This section identifies which of 12 crystals that contain yttrium has a density of 7.0 g/cm³, within 0.1 g/cm³. The density is calculated for one candidate at a time with LDA in SIESTA 5.4.2.

The following table gives the known mean atomic mass of every candidate.

| candidate | structure | mean atomic mass (u) |
|---|---|---|
| YScInN3 | P3m1 | 48.45 |
| YGe | Cmcm | 80.77 |
| Y3BiCl12 | Im-3m | 56.32 |
| YSn3 | Fm-3m | 111.26 |
| YSc3In2P2N4 | C2/m | 47.62 |
| YSc2GaN4 | C2/m | 38.07 |
| YSc2InO6 | R3 | 38.96 |
| YScN2 | C2 | 40.47 |
| LiYO2 | P6_3/mmc | 31.96 |
| Y2SeO2 | I4/mmm | 57.76 |
| YScIn2N4 | Pmm2 | 52.44 |
| Ba2YNbO6 | Fm-3m | 55.25 |

The choice of candidates rests on a trend seen in earlier results for crystals that contain yttrium, where a higher mean atomic mass mostly comes with a higher density.

The search begins with Ba2YNbO6, whose density comes out as 6.3 g/cm³.

As the result falls short of the target, the next candidate has a higher mean atomic mass. This is Y2SeO2, at 57.76 u, which gives 5.7 g/cm³.

The result for Y2SeO2 moved away from the target, contrary to the rule of thumb, so the mean atomic mass does not determine the outcome alone. The search continues. A result below the target calls for a crystal with a higher mean atomic mass. The next candidate, YGe (80.77 u), gives 6.2 g/cm³.

Since the result is too low, YSn3 is chosen next for its higher mean atomic mass (111.26 u). Its calculation yields 7.0 g/cm³.

This crystal thus meets the target of 7.0 g/cm³ within the tolerance and ends the search after four runs.